Finding the right bulk modulus among crystals of space group Pc

We have 16 crystals of space group Pc to choose from. We want one with a bulk modulus of 58.65 GPa, give or take 6.00 GPa. Each candidate is calculated in turn with SevenNet-l3i5 in SevenNet 0.13.0. Here is the mean nearest-neighbour distance of each candidate, as found in earlier calculations.

```
candidate    mean nearest-neighbour distance (Å)
Na2CaZrS4                                   2.63
AlGa2BAs2N2                                 1.87
ZrGeO4                                      1.89
TiWO4                                       1.97
HfGeO4                                      1.89
Li2AlGaO4                                   1.85
ZrWO4                                       2.09
ScTaO4                                      1.99
TiVO4                                       1.91
TiSnS4                                      2.48
ZrSnS4                                      2.59
CaLi2ZrS4                                   2.58
HfWO4                                       2.08
MgZnPI                                      2.48
Mg2SiGeN4                                   1.87
HfSnS4                                      2.58
```

Among crystals of space group Pc, a larger mean nearest-neighbour distance mostly goes with a lower bulk modulus, according to earlier results. That helps us pick the next candidate.

Our first calculation is for ScTaO4. It gives 117.55 GPa. That is too high. So next we pick a crystal with a larger mean nearest-neighbour distance: HfWO4, at 2.08 Å. It gives 213.40 GPa. HfWO4 moved us away from the target. The mean nearest-neighbour distance alone does not decide the result. The search continues. We are above the target. So we look for a larger mean nearest-neighbour distance. Na2CaZrS4, at 2.63 Å, gives 49.72 GPa. From the last two results, a straight line points to a mean nearest-neighbour distance of roughly 2.60 Å. We take ZrSnS4, with 2.59 Å, as the closest. It gives 51.70 GPa. The result is too low. We move to a smaller mean nearest-neighbour distance and take HfSnS4 (2.58 Å). It gives 57.05 GPa. That is close enough to 58.65 GPa. This crystal is the one we wanted.